At what share of Si replaced by Ge is the refractive index of SiC (zinc blende) equal to 2.792, within 0.010? PBE calculations in Quantum ESPRESSO 7.5 give the answer. The available settings are 0, 25, 50, 75 and 100 %, and no others can be run.

First run: 25 %, result 2.705.
The result is too low, and a single run cannot tell which way to move. At 50 % it is 2.749.
A straight line through the last two runs reaches the target at about 74 %. The nearest available setting is 75 %, which gives 2.795.
That result is close enough to 2.792. The search stops after three runs.

For reference, the runs above are listed here in the order they were done.

| share replaced (%) | long-wavelength refractive index |
|---|---|
| 25 | 2.705 |
| 50 | 2.749 |
| 75 | 2.795 |